Which of 12 crystals that contain yttrium has a band gap of 1.09 eV, within 0.20 eV? The band gap is calculated with r2SCAN+D3(BJ)-ATM in the unnamed plane-wave code, one candidate at a time. The structures had been relaxed with r2SCAN before these calculations.

Already available is the mean atomic mass of every candidate, as shown below.

| candidate | structure | mean atomic mass (u) |
|---|---|---|
| LuYO3 | C2/m | 62 |
| La2YCu3O6 | C2/m | 54 |
| LaYO3 | R32 | 55 |
| Y4InAgHg2 | R-3m | 122 |
| Li2YSbSe4 | P2/m | 68 |
| Y2O3 | P-3m1 | 45 |
| YCuO2 | R-3m | 46 |
| YTaO4 | C2/c | 56 |
| Li2YSbTe2Se2 | P2/m | 80 |
| YNbO4 | C2/m | 41 |
| YScSi2O7 | C2 | 27 |
| Li2YSbTe4 | P2/m | 92 |

Among crystals that contain yttrium, a higher mean atomic mass has mostly gone with a smaller band gap in earlier results, and the search uses this as a guide. The first candidate is Y4InAgHg2, with a band gap of 0.00 eV. Below target, so the search moves to Li2YSbTe4, with a lower mean atomic mass (92 u), and obtains 1.12 eV. This value matches the target of 1.09 eV within the tolerance, so the search ends with this crystal.